### Locating the pressure at which BaRuO3 (cubic perovskite) attains a prescribed volume per atom

For BaRuO3 (cubic perovskite), the aim is to find the pressure at which the volume per atom comes to 12.404 Å³ within 0.020 Å³. Calculations with PBEsol, carried out in the unnamed plane-wave code, settle the matter. It should be kept in mind that the available settings are restricted to 0, 2, 4, 6 and 8 GPa, and no calculation can be performed between or beyond them.

We begin at 0 GPa, where the calculation gives 12.524 Å³.

It is known that pressure lowers the volume per atom. With the current value too high, this fixes the side on which the search must continue, and the run with 4 GPa returned 12.268 Å³.

A linear estimate from the last two results places the target at about 1.9 GPa, so the next run is made at 2 GPa, the closest setting available, and gives 12.392 Å³.

The result falls within the tolerance of the target, and the search is complete after three runs.